We search 8 crystals of space group Fddd for a density of states near the Fermi level of 0.40 states/eV per atom, within 0.01 states/eV per atom. The calculations use PBEsol in GPAW. One candidate is done at a time. Each candidate has a known mean nearest-neighbour distance from earlier work. The values are these:

| candidate | mean nearest-neighbour distance (Å) |
|---|---|
| TaGe2 | 2.626 |
| HfGe2 | 2.704 |
| ZrSi2 | 2.644 |
| TiGe2 | 2.607 |
| VSi2 | 2.460 |
| HfSi2 | 2.627 |
| TiSi2 | 2.526 |
| ZrGe2 | 2.720 |

The choice rests on earlier results for crystals of space group Fddd. In these, the density of states near the Fermi level mostly falls as the mean nearest-neighbour distance rises. First candidate: ZrGe2, giving 0.33 states/eV per atom. Too low. Next comes a crystal with a smaller mean nearest-neighbour distance, TaGe2 (2.626 Å). Result: 0.40 states/eV per atom. That is close enough to 0.40 states/eV per atom. This crystal is the answer.